The aim is to find the biaxial strain in the (001) plane at which ZnSn2O3 (C2/m) has a minimum direct gap of 1.821 eV, within 0.007 eV. Each run is a PBEsol calculation in SIESTA 5.4.2. No settings other than 0, +1, +2 and +3 % can be run.

A first calculation at +1 % yields 1.765 eV.

The value is too low, and a single point gives no direction. A second run at 0 % gives 1.694 eV.

The last two results, joined by a straight line, reach the target at about +1.8 %. At +2 %, the nearest available setting, the result is 1.792 eV.

A straight line through the last two runs reaches the target at about +2.6 %. The nearest available setting is +3 %, which gives 1.824 eV.

This matches the target within tolerance. Four runs in total.